**Matching a target Fermi velocity among crystals that contain copper**

Which of 11 crystals that contain copper has a Fermi velocity of 5.9 ×10⁵ m/s, within 0.3 ×10⁵ m/s? The Fermi velocity is calculated for one candidate at a time, with LDA in VASP 6.6.1. Structural relaxation was done beforehand, with PBE.

The known values of the mean atomic mass for all candidates are as follows.

<table>
<tr><th>candidate</th><th>structure</th><th>mean atomic mass (u)</th></tr>
<tr><td>NiCu</td><td>C2/m</td><td>61.12</td></tr>
<tr><td>InCuAu</td><td>P3m1</td><td>125.11</td></tr>
<tr><td>NiCu2Ru</td><td>Cm</td><td>71.71</td></tr>
<tr><td>InNiCu</td><td>P3m1</td><td>79.02</td></tr>
<tr><td>CuRh</td><td>WC type</td><td>83.23</td></tr>
<tr><td>CuAu</td><td>P4/mmm</td><td>130.26</td></tr>
<tr><td>Ta2AlCu</td><td>Pmmm</td><td>113.11</td></tr>
<tr><td>InCuO2</td><td>P4mm</td><td>52.59</td></tr>
<tr><td>Hf2CuPt</td><td>P4/mmm</td><td>153.90</td></tr>
<tr><td>InCuPd</td><td>P3m1</td><td>94.93</td></tr>
<tr><td>CoCu</td><td>C2/m</td><td>61.24</td></tr>
</table>

Earlier results indicate that, for crystals that contain copper, the Fermi velocity is mostly higher where the mean atomic mass is higher. The choice of candidates follows this pattern. The search begins with InCuO2. Its Fermi velocity is 4.8 ×10⁵ m/s. Too low. A higher mean atomic mass should help, so CoCu (61.24 u) comes next and yields 2.8 ×10⁵ m/s. The rule of thumb did not hold for CoCu, whose result lies further from the target. The mean atomic mass alone does not decide the outcome, and the search continues. To bring the value up, the search moves to a higher mean atomic mass. With 94.93 u, InCuPd is chosen, and it gives 8.3 ×10⁵ m/s. A linear estimate from the last two results places the target near a mean atomic mass of 80.23 u. The closest remaining candidate is InNiCu (79.02 u), which yields 5.9 ×10⁵ m/s. This crystal meets the target within the tolerance, which ends the search after four runs.